In this exercise, the effective hole mass of 10 crystals of two elements is calculated one candidate at a time, using GLLB-SC in GPAW 26.7.0, until one comes within 0.04 mₑ of 0.41 mₑ. The geometries come from an earlier relaxation with PBEsol.

Earlier calculations have already provided the minimum direct gap for all the candidates, which are listed here.

```
candidate     structure  minimum direct gap (eV)
ZnO            wurtzite                    2.322
Ca3P2             P-3m1                    3.065
BaO           rock salt                    4.430
SiTe2             I-42d                    2.021
BaCl2          fluorite                    9.706
Li2S       antifluorite                    7.045
Ta2O5              Pmmn                    4.973
ZnSe           wurtzite                    2.413
SiGe              I-4m2                    0.927
CdS            wurtzite                    2.487
```

To guide the choice, we rely on earlier results for crystals of two elements: where the minimum direct gap is larger, the effective hole mass is mostly larger as well. First, ZnSe is calculated, giving an effective hole mass of 0.30 mₑ. This is too low, so the next candidate should have a larger minimum direct gap: Ca3P2, with 3.065 eV. It gives 0.56 mₑ. From a straight line through the two most recent results, we need a minimum direct gap of about 2.689 eV. CdS, with 2.487 eV, is the closest of the remaining candidates and gives 0.42 mₑ. This crystal meets the requirement, so no further candidates need to be checked.